This section searches 10 crystals that contain tin for a band gap of 1.37 eV, within 0.06 eV. Calculations are done individually with PySCF 2.15.1, using PBE. All calculations used geometries relaxed beforehand with PBEsol. For all candidates the mean atomic mass is available in advance:

| candidate | mean atomic mass (u) |
|---|---|
| GeSnTe2 (P2/m) | 111.6 |
| Ge2SnTe3 (Cm) | 107.8 |
| Si3Sn (R3) | 50.7 |
| GeSn2Pb5 (P3m1) | 168.3 |
| SnPb2TeSe2 (I4mm) | 136.4 |
| SrCaSn2O6 (Fm-3m) | 46.1 |
| ZnSnO3 (R-3) | 46.4 |
| Ti2GeSnO8 (Immm) | 34.6 |
| GeSn (Pmma) | 95.7 |
| Ge7Sn (P3m1) | 78.4 |

The selection uses a trend from earlier results for crystals that contain tin: where the mean atomic mass is higher, the band gap is mostly smaller.

1. The first candidate is Si3Sn. Its band gap comes out as 0.41 eV.
2. Below target. Next is Ti2GeSnO8, with a lower mean atomic mass (34.6 u). Result: 1.47 eV.
3. Fitting a straight line to the last two points, the target corresponds to a mean atomic mass near 36.1 u. SrCaSn2O6, at 46.1 u, is the nearest candidate left and yields 1.34 eV.

This crystal is the one sought, and the search ends.